This section determines, by calculation with mBJ in VASP, the biaxial strain in the (0001) plane that gives Na3LiS4 (P-3m1) a minimum direct gap of 2.643 eV to within 0.010 eV. All calculations use structures relaxed beforehand with LDA. At settings other than -2.4, -1.2, 0, +1.2 and +2.4 %, no runs could be done.

At 0 %, the first calculation yields 2.576 eV. Being too low, the result calls for a change of setting whose direction is not yet known. The run at −2.4 % gives 2.398 eV. A linear estimate from the last two results places the target near +0.9 %. The run is made at +1.2 %, the closest available setting, and yields 2.649 eV. With this value the tolerance is met, and the search is complete.

The runs described above are listed below in the order in which they were carried out.

```
strain (%),minimum direct gap (eV)
0,2.576
-2.4,2.398
1.2,2.649
```